For Al2O3 (C2/m), the share of Al replaced by Ga giving a band gap of 5.116 eV (within 0.100 eV) is determined by a series of HSE06@PBE runs in GPAW 26.7.0. All calculations were performed on structures relaxed with PBEsol. Calculations are available for 0, 25, 50, 75 and 100 % only.

Starting at 100 %, a value of 4.020 eV is obtained. A value that is too low was obtained in the first run, which used the extreme setting. Only one side is therefore left, and 75 % is run next, giving 4.485 eV. A linear estimate from the last two runs places the target at about 41 %, so the nearest available setting, 50 %, is used. It gives 5.065 eV. This is within the tolerance, and the search is ended.